Goal: find the biaxial strain in its plane at which PbO (single layer) has a mean nearest-neighbour distance of 2.3497 Å, within 0.0009 Å. We use AM05 calculations in SIESTA. The data set covers -0.5, 0, +0.5 and +1 % and no other settings.

First run: at +0.5 %, 2.3570 Å.

So far the result is too high. We know that stretching a crystal usually moves its atoms apart. This points to −0.5 %, which gives 2.3479 Å.

Since the target lies between the runs at −0.5 % and +0.5 %, we try 0 %. The result is 2.3525 Å.

The results for −0.5 % and 0 % lie on either side of 2.3497 Å. No setting lies between them. Neither result is within the tolerance. The best one is −0.5 %, which gives 2.3479 Å. A straight line gives about −0.30 % for the target.